Using MACE with MACE-MPA-0, we calculate the formation energy of 10 crystals with the half-Heusler structure that contain antimony, one at a time, until one reaches -0.44 eV/atom within 0.03 eV/atom.

We start from the mean nearest-neighbour distance of the candidates, as found in earlier calculations.

| candidate | mean nearest-neighbour distance (Å) |
|---|---|
| NbFeSb | 2.55 |
| TiFeSb | 2.57 |
| MgNiSb | 2.64 |
| LuNiSb | 2.71 |
| ScNiSb | 2.65 |
| TaFeSb | 2.56 |
| TiNiSb | 2.56 |
| HoNiSb | 2.75 |
| TbNiSb | 2.76 |
| VFeSb | 2.51 |

In earlier results for crystals with the half-Heusler structure that contain antimony, candidates with a larger mean nearest-neighbour distance were mostly those with a lower formation energy. This informs which one we try next. The first candidate is NbFeSb, with a formation energy of -0.34 eV/atom. The value is above the target. The next candidate should have a larger mean nearest-neighbour distance. TiFeSb has 2.57 Å, and it gives -0.40 eV/atom. The result is above the target. Next is MgNiSb, with a larger mean nearest-neighbour distance of 2.64 Å, giving -0.42 eV/atom. That matches the target of -0.44 eV/atom, so this is the crystal sought.